### Screening crystals of two elements by bulk modulus

The question here is which of 8 crystals of two elements has a bulk modulus of 83 GPa, within 10 GPa. We calculate the bulk modulus for one candidate at a time, using PBEsol in the unnamed plane-wave code. The table below gives the volume per atom for each candidate, taken from earlier calculations.

\begin{tabular}{lrr}
\hline
candidate & structure & volume per atom (Å³) \\
\hline
VIr3 & P6\_3/mmc & 13.6 \\
AlPd & P2\_13 & 14.3 \\
RuB2 & Pmmn & 8.8 \\
Na2S & antifluorite & 22.9 \\
ScAl & Cmcm & 19.7 \\
CaSi2 & I4\_1/amd & 20.0 \\
TiCo & CsCl type & 12.7 \\
ZrSi2 & Cmcm & 16.3 \\
\hline
\end{tabular}

In crystals of two elements, as earlier results show, the bulk modulus mostly decreases as the volume per atom becomes larger. This served as our guide in the search. We start with AlPd, which gives 166 GPa. Too high, so we move to a larger volume per atom. The candidate ZrSi2 has 16.3 Å³ and gives 133 GPa. A linear estimate from the last two results gives a volume per atom of about 19.3 Å³. The closest remaining candidate is ScAl, at 19.7 Å³. It gives 76 GPa. This is within the tolerance of the target value, so this crystal is the one we wanted and no further candidates need to be checked.